## Target maximum atomic spin moment in crystals that contain titanium

We search 14 crystals that contain titanium for a maximum atomic spin moment of 1.050 μB, within 0.080 μB. One candidate is calculated at a time, with PBEsol in FLEUR. Earlier calculations provide the density of states near the Fermi level for all candidates, as listed here.

| candidate | DOS within 0.2 eV of the Fermi level (states/eV per atom) |
|---|---|
| Ti4Cr2CN (P-3m1) | 0.709 |
| ZrTiCr2N4 (Pmm2) | 0.260 |
| TiCo2Ni (P4/mmm) | 0.955 |
| TiMnPb2O6 (P4/mmm) | 0.147 |
| ScTiCu2 (P4/mmm) | 1.107 |
| ScTiCu2 (Pmm2) | 0.862 |
| TiCrN2 (P4/mmm) | 0.398 |
| TiAgPt2 (P4/mmm) | 1.120 |
| TiFe3 (Cu3Au type) | 1.353 |
| TiVCu3Pb3 (P4mm) | 0.798 |
| TiCr3N4 (Pm-3m) | 0.778 |
| Ti2Al5Co (P4/mmm) | 0.598 |
| Hf2TiVN4 (Cmmm) | 0.424 |
| TiGa2 (P6/mmm) | 0.937 |

Among crystals that contain titanium, a higher density of states near the Fermi level mostly goes with a smaller maximum atomic spin moment. Earlier results show this, and the search uses it.

1. Candidate 1 is ScTiCu2 (Pmm2), with a result of 0.252 μB.
2. The result is below the target. Next is Ti2Al5Co, whose density of states near the Fermi level is lower, at 0.598 states/eV per atom. It gives 0.841 μB.
3. A straight line through the last two results puts the target at a density of states near the Fermi level of about 0.504 states/eV per atom. Among those left, Hf2TiVN4 comes nearest (0.424 states/eV per atom). It gives 1.051 μB.

The search is complete. This is the crystal it was looking for.